The aim is to find the strain along [11-20] under uniaxial stress at which the mean nearest-neighbour distance of HfSe2 (CdI2 type) reaches 2.648 Å, within 0.001 Å. Calculations with r2SCAN+D3(BJ) in VASP answer this. Runs could be carried out at -2.4, -1.6, -0.8 and 0 % and at no other setting.

The search begins at -1.6 %, which gives 2.653 Å. It is known that stretching a crystal usually moves its atoms apart. With the current value too high, this fixes the side on which the next setting lies. The run at -2.4 % gave 2.648 Å. With this result, the target of 2.648 Å is met within the tolerance. The search is complete.